There are 9 crystals that contain niobium to choose from. We look for one with a formation energy of −0.6415 eV/atom, within 0.1000 eV/atom, calculating one candidate at a time with PBEsol in VASP. The table below lists the mean nearest-neighbour distance of each candidate, as known from earlier calculations.

```
candidate      structure  mean nearest-neighbour distance (Å)
Hf2Nb3C2N3          C2/m                                 2.18
TaNb2W3             C2/m                                 2.74
NbSbO4            P2_1/c                                 1.94
Hf2Ti2NbN5            Cm                                 2.14
LaYNb2O8              C2                                 1.96
HfTaNbSi3           I4mm                                 2.56
Ca2ScNbO6         P4/mmm                                 2.10
LuYTaNbO8             P2                                 1.97
NbRuSi      half-Heusler                                 2.54
```

The choice is guided by a trend seen in earlier results for crystals that contain niobium. In these, the formation energy is mostly higher where the mean nearest-neighbour distance is larger.

We begin with Hf2Ti2NbN5, which gives −1.8156 eV/atom. Since the value is too low, the next candidate should have a larger mean nearest-neighbour distance. For NbRuSi (2.54 Å), the result is −0.3278 eV/atom. The result exceeds the target. We therefore turn to Hf2Nb3C2N3, whose mean nearest-neighbour distance of 2.18 Å is smaller. Its value is −1.2585 eV/atom. After three runs, the search has not found the wanted crystal. The results and the guiding rule place its mean nearest-neighbour distance between 2.18 Å and 2.54 Å, with −0.6415 eV/atom as the aim. No untried candidate falls in this interval. The nearest value came from NbRuSi, with −0.3278 eV/atom.